### Finding the pressure that gives CrB2 (P6/mmm) a chosen net spin moment per atom

Here the pressure serves as the setting to be tuned. The goal is a net spin moment per atom of 0.31 μB for CrB2 (P6/mmm), within 0.01 μB, as calculated with PBE in VASP 6.6.1. Only the settings 0, 4, 8 and 16 GPa are accessible in the calculations.

The initial setting is 4 GPa. It gives 0.34 μB. Since the value is too high and one run gives no direction, the next run is at 16 GPa. It yields 0.25 μB. Following a straight line through the two latest results, the target should lie near 8.0 GPa. The run is made at 8 GPa and yields 0.30 μB. At 8 GPa, the value 0.30 μB lies within the tolerance. The search ends after three runs.